Among 10 crystals that contain antimony, we are looking for one whose Debye temperature is 279 K, to within 6 K. Each candidate is calculated in turn with PBEsol in VASP. The table below gives the volume per atom for each candidate, taken from earlier calculations.

```
candidate           volume per atom (Å³)
SbNO (I2_12_12_1)                 19.908
AlSbO4 (I-4)                      19.125
Al5Sb2P3 (I-4m2)                  23.682
Ba2Ca2BiSbS (I4mm)                34.661
SrCa2Sb2 (P-3m1)                  35.203
Al3GaSb2As2 (Pm)                  25.884
BaCaLi2Sb2 (P-3m1)                26.999
Sb4C3 (R-3m)                      18.314
GaIn2Sb2P (I-4m2)                 29.374
Li2CuSb (F-43m)                   15.297
```

Earlier results for crystals that contain antimony show that those with a larger volume per atom mostly have a lower Debye temperature. We use this to guide the choice among the candidates.

The search opens with Al5Sb2P3, whose calculated Debye temperature is 386 K.

That is too high, so next we take a crystal with a larger volume per atom: Ba2Ca2BiSbS, whose volume per atom is 34.661 Å³. It gives 223 K.

A linear estimate from the last two results suggests a volume per atom of roughly 30.889 Å³. GaIn2Sb2P, with 29.374 Å³, is the nearest candidate left, and its result is 239 K.

Too low. The next candidate should have a smaller volume per atom, so we pick Al3GaSb2As2, with 25.884 Å³, and get 312 K.

A straight line through the last two results puts the target at a volume per atom of about 27.462 Å³. Of the candidates left, BaCaLi2Sb2 comes nearest (26.999 Å³), and it gives 280 K.

This is the crystal we were looking for.